At what biaxial strain in the (100) plane does WP2 (Cmc2_1) reach an in-plane stress of 6.8 GPa, within 0.8 GPa? I worked it out with HSE06 calculations in the unnamed code. I can only run the calculations at -2, -1, +1 and +2 %, so the answer has to come from one of those settings.

My first run was at +1 %, which gives 4.6 GPa. So far the value is too low. We know that more stretching needs more tensile stress, so the next setting I tried was +2 %. It gave 8.8 GPa. The target of 6.8 GPa lies between the results for +1 % and +2 %, which are neighbouring settings, but neither result is within the tolerance. The closer one is +2 %, with 8.8 GPa. A straight line between the two results reaches the target at about +1.5 %.